## Tuning the density of Al3Ga2As2P3 (R3m) by biaxial strain in the (0001) plane

Calculations with GFN1-xTB, carried out in tblite, are used to find the biaxial strain in the (0001) plane that brings the density of Al3Ga2As2P3 (R3m) to 3.42 g/cm³, within 0.01 g/cm³. Runs exist for -1.5, -0.75, 0, +0.75 and +1.5 % only.

A first calculation at 0 % returns 3.49 g/cm³. At this point the value is too high. From physics, stretching a crystal usually lowers its density, so +0.75 % comes next, with a result of 3.45 g/cm³. On a straight line through the previous two results the target falls at about +1.31 %. Running at +1.5 %, the nearest setting, gives 3.41 g/cm³. With that, the result lies within the tolerance, and the search stops after three runs.